Which of 11 crystals of three elements has a volume per atom of 18.025 Å³, within 0.400 Å³? The volume per atom is calculated one candidate at a time with LDA in SIESTA 5.4.2. The table below gives the known mean atomic mass for each candidate.

| candidate | structure | mean atomic mass (u) |
|---|---|---|
| AlBSb2 | P3m1 | 70 |
| TiSnS4 | P3m1 | 49 |
| Ni2PtSe6 | R-3 | 87 |
| CdHgS2 | P-4m2 | 94 |
| AlBP2 | P-3m1 | 25 |
| GePb6C5 | P31m | 115 |
| Mo3PC2 | R32 | 57 |
| BaSrH4 | P4/mmm | 38 |
| RbLiO | P6_3/mmc | 36 |
| W4Te7Se | P3m1 | 142 |
| LiZnSb | P6_3mc | 65 |

Earlier data on crystals of three elements show a trend. A higher mean atomic mass mostly comes with a larger volume per atom.

First candidate: AlBSb2. Result: 23.059 Å³. Too high. Next is AlBP2, whose mean atomic mass is lower at 25 u. The result is 14.379 Å³. From a straight line through the last two points, the target lies near a mean atomic mass of 44 u. We take TiSnS4, at 49 u, and get 19.971 Å³. Linear estimate: a mean atomic mass of about 41 u. Nearest candidate left: BaSrH4, with 38 u. Result: 17.766 Å³. This crystal is the one that was looked for.